Setting the band gap of LaYAl2O6 (R32) by varying the shear strain between [1-100] and [0001]

Calculations with HSE06@PBE in GPAW are used to find the shear strain between [1-100] and [0001] at which the band gap of LaYAl2O6 (R32) equals 5.91 eV within 0.05 eV. Geometries come from a prior relaxation with PBE. The available settings are 0, +1.8, +3.6 and +5.4 %. No other setting can be run.

A first run at 0 % yields 6.68 eV.

The first run used the setting at one end of the range, and its result was too high. Only settings on one side remain, so the next run used +1.8 %, which gave 6.04 eV.

The step helped but fell short. Further on, at +5.4 %, the result is 5.76 eV.

Drawing a straight line through the last two results puts the target near +3.5 %. The run at +3.6 %, the nearest setting, gives 5.89 eV.

Since the result is within the tolerance, the search ends.